We wanted to find the share of N replaced by P at which BN (wurtzite) had a volume per atom of 5.76 Å³, give or take 0.30 Å³. For that we ran PET-OMAD-S in UPET. Only the settings 0, 12.5, 50, 87.5 and 100 % are admissible for the calculations.

Our first try was at 87.5 %, which came out at 10.78 Å³. The value was above the target, but a single point did not show the direction, so we tried 100 % next and got 11.55 Å³.

That was the wrong way. The next run was at 50 %, on the opposite side, and came out at 8.60 Å³. A straight line through the last two runs reached the target at about 2 %. The nearest setting available was 0 %, and it gave 5.87 Å³. That fell inside the tolerance, and we were done after four runs.